### Films with (11-20) faces: identification of a crystal with a specified ionisation energy

Target: ionisation energy of 5.1 eV, within 0.1 eV, among 11 films with (11-20) faces. Method PBE+D3(BJ), program VASP, one candidate per run. Relaxation of the structures had been done with PBEsol in advance.

Values of band gap for the candidates are known from earlier calculations and are given in the following table.

```
candidate         crystal structure   film  band gap (eV)
Al2SbP(11-20)                  P3m1  6.1 Å            0.5
ZnCd2Te3(11-20)                P3m1  4.5 Å            2.1
AlGa2As3(11-20)                P3m1  8.0 Å            1.0
CdTe(11-20)                wurtzite  9.2 Å            1.7
ZnSe(11-20)                wurtzite  8.0 Å            2.2
Cd5TeSeS3(11-20)                R3m  8.5 Å            1.5
Cd2PCl(11-20)                  P3m1  4.3 Å            2.0
Al2InP3(11-20)                 P3m1  7.9 Å            1.4
Zn3BeSeS3(11-20)               P3m1  5.6 Å            2.7
BaSrPI(11-20)                   R3m  9.2 Å            1.3
Al3AsP2(11-20)                 P3m1  7.8 Å            1.3
```

Previous results show that, for films with (11-20) faces, the band gaps and ionisation energies mostly rise together: a larger band gap goes with a higher ionisation energy. The choice was made accordingly.

1. For Cd2PCl(11-20), taken first, the ionisation energy is found to be 5.7 eV.
2. Above target, hence a candidate with a smaller band gap: Cd5TeSeS3(11-20) (band gap 1.5 eV) gives 5.6 eV.
3. The value exceeds the target. A smaller band gap is chosen, that of AlGa2As3(11-20) (1.0 eV), giving 5.1 eV.

The result for AlGa2As3(11-20), 5.1 eV, is within tolerance. Three runs were needed.